### Exercise: searching crystals with the half-Heusler structure for a wanted density

The task is to find, among 11 crystals with the half-Heusler structure, a crystal whose density is 9.01 g/cm³. A deviation of 0.40 g/cm³ is allowed. The calculations use PET-OMAD-S in UPET, one crystal after another.

The table lists the known mean atomic mass of each candidate.

| candidate | mean atomic mass (u) |
|---|---|
| InIrBi | 172.0 |
| RuMoSi | 75.0 |
| LuPtBi | 193.0 |
| LiMgAs | 35.4 |
| NbFeSb | 90.2 |
| LiMgP | 20.7 |
| NaLiSe | 36.3 |
| MgCuSn | 68.9 |
| NbRhSi | 74.6 |
| LiMgSb | 51.0 |
| LuZnSn | 119.7 |

What do earlier results tell us? For crystals with the half-Heusler structure, the density is mostly higher when the mean atomic mass is higher. We pick candidates with this in mind. The search begins with LuPtBi, which gives 13.44 g/cm³. The value is above the target. The next candidate should have a lower mean atomic mass. We take LuZnSn, whose mean atomic mass is 119.7 u. The result is 8.85 g/cm³. So this is the crystal we wanted. The search took two runs.